I search for the thickness of a film with (10-10) faces that gives MgO (wurtzite) a mean nearest-neighbour distance of 1.9361 Å, within 0.0020 Å. The runs use PET-OMAD-S in UPET. I can run the calculations at 5.7, 8.6, 11.4 and 14.3 Å and at no other settings.

Starting at 14.3 Å, I get a value of 1.9445 Å. The first run was made at an extreme of the available settings, and the value obtained was too high. Only the settings on one side therefore remain, and 11.4 Å is taken next. It gives 1.9363 Å. It falls within the tolerance, which ends the search after two runs.